A target maximum zone-centre phonon frequency without LO shift among crystals of space group R3m

The goal is a maximum zone-centre phonon frequency without LO shift of 787.36 cm⁻¹, with a tolerance of 40.00 cm⁻¹, among 13 crystals of space group R3m. We work through them one by one with PBEsol calculations in VASP.

Each candidate's volume per atom is already known from earlier calculations, and the table shows them.

| candidate | volume per atom (Å³) |
|---|---|
| SiPbC2 | 13.98 |
| Zn3Be2TeS4 | 18.78 |
| AlInB2N4 | 9.24 |
| In4AsP2N | 23.43 |
| CuSeCN | 19.22 |
| GaInSb2 | 31.61 |
| InAsO3 | 15.60 |
| Ga3In2As4P | 24.32 |
| MgZn3O4 | 11.85 |
| VInC2 | 13.63 |
| PtGeTeS | 19.59 |
| In2O3 | 13.46 |
| Mg2Zn3TeS4 | 22.23 |

The choice is guided by earlier results for crystals of space group R3m, in which a larger volume per atom mostly came with a lower maximum zone-centre phonon frequency without LO shift.

The first candidate is InAsO3, which gives 737.54 cm⁻¹. The result is below the target, so we pick a crystal with a smaller volume per atom, namely VInC2 at 13.63 Å³, and get 823.38 cm⁻¹. This result falls within the tolerance, which makes this crystal the one being looked for.